For AlAs (zinc blende), the pressure is sought at which the mean nearest-neighbour distance amounts to 2.4218 Å, with a tolerance of 0.0030 Å. Calculations with r2SCAN in VASP serve to find it. The settings open to calculation are restricted to 0, 2, 4 and 6 GPa.

The starting point is 0 GPa, for which 2.4580 Å is found. The value obtained so far is too high. Since pressure usually brings the atoms closer together, the next run is made at 2 GPa, which gives 2.4378 Å. A straight line through the last two runs reaches the target at about 3.6 GPa. The nearest available setting is 4 GPa, which gives 2.4197 Å. The tolerance is thereby met, and no further runs are needed.